Which of the crystals that contain cadmium has the wanted effective hole mass?

Out of 13 crystals that contain cadmium, we wanted the one whose effective hole mass is 1.6 mₑ, give or take 0.1 mₑ. Each candidate was calculated in turn with PBE, using VASP.

Earlier calculations give the minimum direct gap for every candidate, listed here:

```
candidate            minimum direct gap (eV)
ZnCd5Se5S (Pm)                           0.5
Mg3Cd5Te8 (Cm)                           1.1
Li6CdO4 (P4_2/nmc)                       2.8
Zn2Ga2CdO6 (R3m)                         0.4
Y2CdS4 (I-42d)                           1.8
Al2CdTe4 (spinel)                        0.7
CdPbSe2 (P3m1)                           1.5
Cd3Pb2TeSe4 (Cm)                         1.2
Mg4CdO5 (Immm)                           2.7
MgZnCd2Se4 (I-4)                         1.1
MgCdSn2O4 (Pm)                           1.2
Rb2Cd2I3Cl3 (P-4m2)                      0.9
Zn3CdTe2Se2 (P-4m2)                      0.7
```

The choice is guided by earlier results for crystals that contain cadmium: in those, a larger minimum direct gap mostly came with a larger effective hole mass. The search begins with Cd3Pb2TeSe4. Its effective hole mass is 0.4 mₑ. The result is below the target. I therefore moved to a crystal with a larger minimum direct gap, namely Li6CdO4 (2.8 eV), which gives 1.7 mₑ. That is close enough to 1.6 mₑ, so the search stops with this crystal.